The task is to find which of 11 crystals of space group R3m has a mean nearest-neighbour distance of 2.242 Å, within 0.050 Å. The mean nearest-neighbour distance is calculated for one candidate at a time with PBE+D3(BJ) in Quantum ESPRESSO 7.5. Known values of the mean atomic mass are available for all candidates and are given in the following table.

| candidate | mean atomic mass (u) |
|---|---|
| Hg2AsI | 150.75 |
| ZnCd2HgSe2S2 | 89.11 |
| KClO3 | 24.51 |
| RbNaCl2O8 | 25.61 |
| InSbTe2Se | 114.15 |
| AgAsNF | 53.95 |
| Al4TeSeS2 | 47.33 |
| AlBAs2 | 46.91 |
| AlBPN | 20.69 |
| SnBi2P2I2 | 121.77 |
| RbO3F | 30.49 |

For crystals of space group R3m, earlier results indicate that the mean nearest-neighbour distance is mostly larger where the mean atomic mass is higher. This trend is used to select the next candidate.

The search begins with RbNaCl2O8, which gives 1.697 Å.

The result is too low. The next candidate therefore has a higher mean atomic mass: ZnCd2HgSe2S2, at 89.11 u, which gives 2.493 Å.

A straight line through the last two results places the target at a mean atomic mass of about 69.09 u. Of the remaining candidates, AgAsNF comes closest, at 53.95 u, and gives 2.229 Å.

The result agrees with the target of 2.242 Å within the tolerance, and this crystal is therefore the one that was sought.